For NiB (Cmcm), we seek the pressure at which the change in volume per atom comes to -2.1 % within 0.1 %, using PBEsol calculations in the unnamed plane-wave code. Calculations are available only at 3, 6, 9 and 12 GPa, so the answer must be chosen from these settings.

A first calculation at 3 GPa yields -1.0 %.

The value from the first run, made at a limiting setting, exceeds the target. The search therefore continues on the only side left, where 6 GPa gives -2.0 %. With this result inside the tolerance, the search stops.